**Screening crystals of space group Pmn2_1 for a target formation energy**

This memo tracks a search over 14 crystals of space group Pmn2_1. Target formation energy: -1.38 eV/atom, within 0.07 eV/atom. Runs use PET-MAD-S 1.6 in UPET, one crystal at a time. The table lists the known mean atomic mass of each candidate.

| candidate | mean atomic mass (u) |
|---|---|
| TiPtGe2 | 97.05 |
| In2SbN | 91.35 |
| ZrPtSi2 | 85.62 |
| HfTiN | 80.12 |
| GaInSbAs | 95.31 |
| InCd2AgS4 | 71.97 |
| LiAgF2 | 38.20 |
| IrPS | 85.08 |
| SrMgF4 | 31.32 |
| RuWP2 | 86.71 |
| In2SbP | 95.59 |
| In2SbAs | 106.58 |
| LaNbSi2 | 72.00 |
| ZrTiN | 51.03 |

In earlier results for crystals of space group Pmn2_1, mean atomic mass and formation energy mostly rise together. A higher mean atomic mass points to a higher formation energy. The next candidate is picked on that basis. Run 1 is In2SbN. The formation energy comes out at 0.04 eV/atom. Too high, so we look for a lower mean atomic mass. ZrTiN has 51.03 u. It gives -1.40 eV/atom. The target was -1.38 eV/atom. This crystal meets it, so the search stops.